We want to find the pressure at which MgZn3O4 (Pm) has a band gap of 2.99 eV, give or take 0.01 eV. The runs use HSE06@PBE in GPAW 26.7.0. All structures used here were first relaxed with PBE. Only the settings 0, 2, 4, 6 and 8 GPa can be computed, and the search is restricted to these values.

We start at 8 GPa and obtain 3.17 eV.

Because the first run already sat at the end of the range and came out too high, every remaining setting lies on one side of it. We therefore continued with 6 GPa and obtained 3.13 eV.

A linear estimate from the last two runs puts the target near -1.0 GPa. We run at 0 GPa, the closest setting available, and get 2.99 eV.

This meets the target of 2.99 eV within the tolerance, so no further runs are needed.